Aim: to find the strain along [001] under uniaxial stress at which the volume per atom of Rb8GeSnS8 (F-43m) reaches 34.019 Å³, within 0.020 Å³. Method: MACE-MPA-0 calculations in MACE. The protocol allows calculations at 0, +0.5, +1 and +1.5 % and at no intermediate or further settings.

At 0 % the first result is 33.930 Å³. The current result is too low. It is known that stretching a crystal usually gives it more volume, so the search moves to +1 %, where the value is 34.125 Å³. Drawing a straight line through the two latest results puts the target near +0.46 %, so the next run is at +0.5 %. It gives 34.024 Å³. That lies within the tolerance, and no further runs are needed.